Which of 8 crystals that contain cadmium has an effective electron mass of 0.124 mₑ within 0.010 mₑ? Candidates are calculated one after the other with vdW-DF-cx in SIESTA.

Values of band gap for each candidate, from earlier calculations, are listed below.

```
candidate     structure  band gap (eV)
Mg3Zn2CdO6           Pm           1.28
Cd2I3Cl            R-3m           1.90
Mg2Cd3Hg3Te8       P222           0.58
CdCl2              R-3m           3.54
CdGeP2            I-42d           0.65
Mg2Cd3Hg3S8        P222           1.04
CdHgPBr            Pmm2           0.92
Mg2Cd3Hg3Se8       P222           0.51
```

Earlier results show that effective electron masses of crystals that contain cadmium mostly rise with their band gaps. The choice of candidates follows this. The search starts with Mg3Zn2CdO6, which gives 0.225 mₑ. Too high. Moving to a smaller band gap, the next run is Mg2Cd3Hg3Te8 (band gap 0.58 eV), with a result of 0.054 mₑ. A linear estimate from the last two results gives a band gap of roughly 0.87 eV. The closest remaining candidate is CdHgPBr (0.92 eV), with a result of 0.132 mₑ. This is the required crystal. The search is complete after three runs.